**Search for the share of Sc replaced by Al that gives YSc4N5 (C2/m) a target lattice parameter c**

The question is at which share of Sc replaced by Al the lattice parameter c of YSc4N5 (C2/m) reaches 7.7924 Å, within 0.0200 Å. Calculations with PBEsol in VASP answer it. Only the settings 0, 25, 50, 75 and 100 % are available for runs.

A first run at 50 % gives 7.6672 Å.

The value is too low. A single run cannot show the direction. So a second run is made at 100 %, giving 7.4733 Å.

The last two results define a straight line. It meets the target near 18 %. The next run is at 25 %, the nearest available setting, and gives 7.8037 Å.

This value is within the tolerance around the target of 7.7924 Å. The search is complete after three runs.